Here is the search for a band gap of 3.441 eV, within 0.100 eV, among 11 crystals that contain gallium. The band gap was calculated for one candidate at a time, with LDA in GPAW. I should mention that the crystal structures were relaxed beforehand with PBEsol, not with the method used here.

We already have the mean atomic mass for all of them, as listed here.

| candidate | mean atomic mass (u) |
|---|---|
| Sc2AlGa3N6 (P31m) | 34 |
| RbGaTeSe (Fmmm) | 90 |
| Al2GaP3 (Imm2) | 36 |
| GaHO2 (Pnma) | 26 |
| Al2Ga5InN8 (I-4m2) | 39 |
| Al3GaTe2Se2 (C2) | 70 |
| GaIn2BSb4 (Pm) | 100 |
| AlGa2In3Sb6 (C222) | 103 |
| AlGaAg2O4 (Pc) | 47 |
| Zn2GaAgO4 (P2/m) | 47 |
| Ga2PN (Cm) | 46 |

Within crystals that contain gallium, earlier results point to a smaller band gap for those with a higher mean atomic mass in most cases, so I used that as a guide.

The first candidate was GaIn2BSb4, with a band gap of 0.000 eV. With the result too low, I turned to GaHO2, which has a lower mean atomic mass (26 u), and obtained 3.510 eV. So this is the crystal in question, and the search ended after two runs.